At what share of Al replaced by Ge does the distance to the site's neighbours of Al6Ni3PtRu2 (P4/mmm) reach 2.79 Å, to within 0.01 Å? We answer this with calculations using PBEsol in the unnamed plane-wave code. Runs are available only at 0, 4.17, 8.33 and 16.67 %, and no intermediate settings may be used.

We begin at 4.17 % and obtain 2.74 Å. The value is below the target. Since one run alone does not show the direction, we try 0 % next and obtain 2.73 Å.

Since the value moved away from the target, we go to 16.67 % on the other side instead and find 2.79 Å. This is within the tolerance of the target, so the search ends here.